Among 11 crystals of space group P3m1, a crystal is sought whose band gap equals 3.927 eV to within 0.100 eV. Candidates are calculated one after the other with HSE06 in Quantum ESPRESSO 7.5. All values refer to crystal structures that had been relaxed with PBEsol in an earlier step.

The following table gives the mean atomic mass of every candidate, which is known in advance.

| candidate | mean atomic mass (u) |
|---|---|
| LaScO3 | 46 |
| LiAg2BrCl2 | 62 |
| ScBN2 | 21 |
| LaYO3 | 55 |
| NaLiS2 | 24 |
| LaAlO3 | 43 |
| LuYO3 | 62 |
| LuAlO3 | 50 |
| RbLiS2 | 39 |
| LaLuO3 | 72 |
| KLiS2 | 28 |

Within crystals of space group P3m1, earlier results show a larger band gap mostly accompanying a higher mean atomic mass, which guides the selection. For LuAlO3, the first candidate, the calculated band gap is 4.792 eV. Since the value is too high, a candidate with a lower mean atomic mass follows, namely RbLiS2 with 39 u. The calculation gives 2.470 eV. A straight line through the last two results puts the target at a mean atomic mass of about 46 u. Of those left, LaScO3 comes nearest (46 u), and it gives 5.112 eV. A straight line through the last two results puts the target at a mean atomic mass of about 43 u. LaAlO3 comes nearest among those left, at 43 u. It gives 3.866 eV. This crystal is therefore the one sought, and the search ends.